Here's a search through 9 crystals that contain gallium for a minimum direct gap of 2.151 eV (tolerance 0.060 eV). Each minimum direct gap is a WC calculation in ABINIT 10.8.3, done one candidate at a time. Structural relaxation was done separately, with PBEsol, before any of these values were calculated. Here are the candidates with their known mean atomic mass:

\begin{tabular}{lr}
\hline
candidate & mean atomic mass (u) \\
\hline
YAl2GaN4 (P-42m) & 33.6 \\
Sc2AlGaO6 (Cm) & 28.3 \\
AlGaAsP (Pmm2) & 50.7 \\
Ga3AlN4 (P3m1) & 36.5 \\
GaInCu2O4 (P-3m1) & 47.0 \\
AlGaIn2O6 (R3) & 42.2 \\
GaAlP2 (P3m1) & 39.7 \\
Ga2O3 (R-3c) & 37.5 \\
ZnAlGaO4 (R3m) & 32.3 \\
\hline
\end{tabular}

Earlier results for crystals that contain gallium show that a higher mean atomic mass mostly goes with a smaller minimum direct gap, so that's a useful guide for picking the next candidate.

1. The first calculation is for AlGaAsP. It gives 1.314 eV.
2. The value falls short, so the search moves to a lower mean atomic mass. AlGaIn2O6, with 42.2 u, comes out at 2.126 eV.

This one meets the target of 2.151 eV, so the search ends here after two runs.